Matching a target elastic constant C13 among crystals of space group I-4m2

Calculations with r2SCAN in the unnamed code were made for one candidate after another, to find among 10 crystals of space group I-4m2 one with an elastic constant C13 of 60 GPa within 6 GPa. Earlier calculations had already given the volume per atom of every candidate. These values were as follows.

| candidate | volume per atom (Å³) |
|---|---|
| CuAg2Sn | 17.333 |
| Mg2Cd3S5 | 24.257 |
| Zn5Se2S3 | 20.790 |
| WMoC | 12.300 |
| Ga3BiAs2 | 25.609 |
| Ta2Mo2CN | 12.759 |
| ZrHfSe4 | 26.786 |
| AlCu2Pt | 12.991 |
| HfPtRuSi2 | 15.377 |
| LiIn2BiS2 | 27.306 |

In earlier results for crystals of space group I-4m2, those with a larger volume per atom had mostly shown a lower elastic constant C13. The candidates were selected on this basis.

1. Calculation began with AlCu2Pt, whose elastic constant C13 came out at 170 GPa.
2. The result exceeded the target, and Ga3BiAs2, whose volume per atom was 25.609 Å³, was chosen for its larger volume per atom. It gave 41 GPa.
3. From the last two results, a straight line gave a volume per atom of roughly 23.751 Å³ for the target. Mg2Cd3S5, with 24.257 Å³, was nearest among those left and gave 53 GPa.
4. A result that low called for a smaller volume per atom. The next candidate, Zn5Se2S3, with a volume per atom of 20.790 Å³, gave 59 GPa.

The target was met by Zn5Se2S3, at 59 GPa, after four runs.